# Screening crystals of space group Pm that contain germanium by Debye temperature

Which of these 10 crystals of space group Pm that contain germanium has a Debye temperature of 443.9 K, within 8.0 K? We find out by running PET-OMat-S in UPET on one candidate at a time. We know the mean nearest-neighbour distance of every candidate from earlier calculations. The table shows them.

```
candidate,mean nearest-neighbour distance (Å)
CoPdSiGe,2.3618
CoPtSiGe,2.3864
Co4Si3Ge,2.2948
CoNiSiGe,2.3131
Si4GePbN8,1.7793
Co2Ni2SiGe,2.3278
CoNi2PdSi2Ge2,2.3491
Co2PdPtGe4,2.4224
NiPdSiGe,2.3840
ZrNiPt2Ge4,2.5127
```

For crystals of space group Pm that contain germanium, earlier results tell us something useful: when the mean nearest-neighbour distance is larger, the Debye temperature is mostly lower. So we let the mean nearest-neighbour distance steer the search. We try Si4GePbN8 first and find 561.1 K. The result is above the target, so we go for a larger mean nearest-neighbour distance. With Co4Si3Ge, at 2.2948 Å, we get 513.3 K. That is too high, so we pick a crystal with a larger mean nearest-neighbour distance: Co2PdPtGe4, at 2.4224 Å, which gives 317.9 K. A straight line through the last two results aims at a mean nearest-neighbour distance near 2.3401 Å. So we run CoNi2PdSi2Ge2, whose mean nearest-neighbour distance of 2.3491 Å is the closest left, and get 395.9 K. We take a linear estimate through the last two results: a mean nearest-neighbour distance of about 2.3040 Å. The best match left is CoNiSiGe, at 2.3131 Å, which gives 442.1 K. This crystal fits 443.9 K, and the search ends here after five runs.